We look for the share of Se replaced by Te at which Hf2Sn2Se5S3 (Pm) has a density of 6.26 g/cm³, within 0.01 g/cm³, and run r2SCAN+D3(BJ) calculations in VASP 6.6.1 to find it. The data set contains runs at 0, 20, 60, 80 and 100 % only.

We start at 100 % and obtain 6.28 g/cm³.

A value that is too high at the outermost setting leaves only one direction open. The search therefore tries 80 % next and obtains 6.26 g/cm³.

This value falls within the tolerance of the target, so the search ends here after two runs.